Control of the volume per atom of GaAlN2 (Pm) by the biaxial strain in the (010) plane

Calculations with PBEsol in VASP 6.6.1 are used to find the biaxial strain in the (010) plane that brings the volume per atom of GaAlN2 (Pm) to 10.635 Å³, within 0.030 Å³. Calculations are available only at the following settings: -2.4, -1.2, 0, +1.2 and +2.4 %.

At 0 %, the first run yields 10.910 Å³. Because stretching a crystal usually gives it more volume and the value so far is too high, -2.4 % is the setting to try next. It gives 10.574 Å³. Between -2.4 % and 0 % the target is crossed, so -1.2 % is tried next, with a result of 10.737 Å³. The search ends without a setting that meets the target. The settings -2.4 % and -1.2 % are adjacent, and their results enclose 10.635 Å³, yet both lie outside the tolerance. Of the two, -2.4 % comes closest with 10.574 Å³. Interpolating linearly gives about -2.0 %.